Task: among 12 crystals of space group Pmm2, identify one whose band gap is 1.12 eV to within 0.10 eV. The band gap is obtained with PBEsol calculations in SIESTA, one crystal at a time. The crystal structures had previously been relaxed with LDA. The candidates are listed below with their mean atomic mass, which is known beforehand.

```
candidate  mean atomic mass (u)
Zr3TiO8                    37.5
Zr3GeO8                    39.5
ZrHf2SiO8                  50.4
ZrHfSiGe                   92.6
Zr3SiO8                    35.8
ZrHf2GeO8                  54.1
ZrHf3O8                    62.9
ZrHf2NbO8                  55.8
ZrHf2TiO8                  52.0
Zr3NbO8                    41.2
ZrNbSiGe                   71.2
ZrVSiGe                    60.7
```

In earlier results for crystals of space group Pmm2, the mean atomic mass and band gap mostly move in opposite directions, a higher mean atomic mass going with a smaller band gap. This shapes the choice.

Candidate 1 is Zr3TiO8, with a band gap of 2.73 eV. Too high, so ZrHf2NbO8 is tried next, with its higher mean atomic mass of 55.8 u. Result: 0.00 eV. A linear estimate from the last two results gives a mean atomic mass of roughly 48.3 u. The closest remaining candidate is ZrHf2SiO8, at 50.4 u, which gives 1.82 eV. The linear estimate for the mean atomic mass is about 52.5 u. The nearest candidate left is ZrHf2TiO8 (52.0 u), giving 2.35 eV. Against expectation, ZrHf2TiO8 moved away from the target. The mean atomic mass is therefore not decisive on its own. The search continues. Since the value exceeds the target, we choose a higher mean atomic mass: ZrHf2GeO8 (54.1 u), which gives 1.16 eV. We have found the crystal matching 1.12 eV, after five runs.